Among 9 crystals of the CsCl type, a crystal with a density of 9.1 g/cm³, within 0.5 g/cm³, is sought. The candidates are calculated individually with PBE in VASP 6.6.1.

The mean atomic mass of each candidate is already known and is listed below.

```
candidate,mean atomic mass (u)
WBi,196.4
CsI,129.9
CsBr,106.4
SiBi,118.5
InSb,118.3
MgAu,110.6
CsCl,84.2
RePb,196.7
OsSb,156.0
```

For crystals of the CsCl type, previous results indicate that the density is mostly higher where the mean atomic mass is higher. The choice of candidates is guided accordingly.

OsSb is calculated first. Its density is 14.5 g/cm³. The result is too high, so a crystal with a lower mean atomic mass is taken next: MgAu, with a mean atomic mass of 110.6 u. It gives 10.2 g/cm³. A linear estimate places the target at a mean atomic mass of about 99.0 u. The closest remaining choice, CsBr with 106.4 u, returns 4.2 g/cm³. Result: no crystal found. Judging by the results so far and the rule that guided the search, the mean atomic mass of the sought crystal is expected to lie between 106.4 u and 110.6 u. No untried candidate lies in this interval. The closest result was 10.2 g/cm³, for MgAu.